Calculations with PBEsol in VASP are used to find the biaxial strain in the (001) plane that brings the mean nearest-neighbour distance of SrScIr4 (F-43m) to 2.72 Å, within 0.01 Å. Calculations are available only at the following settings: 0, +1.5, +3 and +4.5 %.

Starting at +1.5 %, the value comes out as 2.76 Å.

Since the value is too high and its trend unknown, a second run is made at +4.5 %. It yields 2.72 Å. With this value inside the tolerance, the search is complete after two runs.